Goal: a mean nearest-neighbour distance of 2.052 Å for Mg2In2O5 (P6_3/mmc), within 0.002 Å, set by biaxial strain in the (11-20) plane. All runs are PBE calculations in VASP. Permitted settings for the runs are -2, -1, 0, +1 and +2 %. Intermediate values are not available.

At 0 %, the result is 2.041 Å. Stretching a crystal usually moves its atoms apart. As the value is too low, +1 % is the next setting to try. It gives 2.046 Å.

A linear estimate from the last two runs puts the target at about +2.2 %. The run at +2 %, the closest setting, gives 2.052 Å. With this result inside the tolerance, the search ends. It took three runs.